Screening crystals of space group R-3c for a target elastic constant C33

Which of these 9 crystals of space group R-3c has an elastic constant C33 of 188 GPa, within 6 GPa? We calculate the elastic constant C33 one candidate at a time, using PET-MAD-S 1.6 in UPET.

From earlier calculations, the volume per atom of every candidate is known. It is listed below.

<table>
<tr><th>candidate</th><th>volume per atom (Å³)</th></tr>
<tr><td>WO3</td><td>13.257</td></tr>
<tr><td>ScBS3</td><td>19.287</td></tr>
<tr><td>Sr3Te2O9</td><td>13.721</td></tr>
<tr><td>ScBSe3</td><td>22.485</td></tr>
<tr><td>MgGeO3</td><td>10.872</td></tr>
<tr><td>VAl5</td><td>14.947</td></tr>
<tr><td>Al2Se3</td><td>20.567</td></tr>
<tr><td>Al2O3</td><td>8.514</td></tr>
<tr><td>Al2Te3</td><td>27.229</td></tr>
</table>

Earlier results for crystals of space group R-3c show that a larger volume per atom mostly goes with a lower elastic constant C33. This guides the choice.

We start with Sr3Te2O9. Result: 110 GPa. Too low. We choose Al2O3, with a smaller volume per atom of 8.514 Å³. It gives 475 GPa. The last two results, on a straight line, point to a volume per atom of about 12.608 Å³. WO3 (13.257 Å³) is nearest and gives 213 GPa. Search closed. Based on the results so far and the search rule, the target crystal should have a volume per atom between 13.257 Å³ and 13.721 Å³. No untried candidate falls in that range. The closest result was that of WO3, at 213 GPa.